# Mean nearest-neighbour distance of Gd2GaAu2P (P-6m2) as a function of pressure

The workflow varies the pressure for Gd2GaAu2P (P-6m2). It stops when the calculated mean nearest-neighbour distance is within 0.0020 Å of 2.6571 Å. All runs use PBEsol in the unnamed code. The available settings are limited to 0, 2, 4, 6 and 8 GPa.

A first calculation is made at 2 GPa. It returns 2.6883 Å. The current value is too high. It is known that pressure usually brings the atoms closer together. The search therefore moves to 6 GPa, which gives 2.6665 Å. The linear estimate through the two latest points is 7.7 GPa. Rounded to an available setting, this is 8 GPa. The calculation there gives 2.6572 Å. The result is close enough to the target. The search finishes after three runs.